Which of 12 crystals that contain gallium has an effective electron mass of 0.16 mₑ, to within 0.02 mₑ? The effective electron mass is calculated with PBEsol+D3(BJ) in GPAW, one candidate at a time. The structures used here were relaxed in advance at the PBE+D3(BJ) level.

Each candidate has a known band gap from earlier calculations. They are as follows.

| candidate | band gap (eV) |
|---|---|
| Ga4TeSe2S (P3m1) | 0.5 |
| Ga3Se2S (Cm) | 0.9 |
| Ga6In2Se5S3 (P3m1) | 0.7 |
| GaIn3Se2S2 (P3m1) | 0.5 |
| GaS (P6_3mc) | 1.4 |
| Ga4Se3S (Pm) | 0.9 |
| Al2GaBN4 (P-6m2) | 2.0 |
| GaInSeS (P-6m2) | 0.6 |
| Ga3InS4 (P3m1) | 1.1 |
| AlGa5N6 (P-6m2) | 1.4 |
| GaInSeS (R3m) | 0.7 |
| AlGa2B3N6 (Amm2) | 2.2 |

Earlier results for crystals that contain gallium show that those with a larger band gap mostly have a larger effective electron mass. This guides the choice here, though the rule is drawn from crystals that contain gallium only.

First candidate: Ga4TeSe2S. It gives 0.11 mₑ. Below the target, so the search moves to a larger band gap. Ga6In2Se5S3, with 0.7 eV, gives 0.12 mₑ. Too low. The next candidate should have a larger band gap, so Ga3Se2S (0.9 eV) is tried. It gives 0.13 mₑ. The result falls short. Choosing a larger band gap leads to Ga3InS4 (1.1 eV), which gives 0.17 mₑ. That result meets the target of 0.16 mₑ, and the search stops after four runs.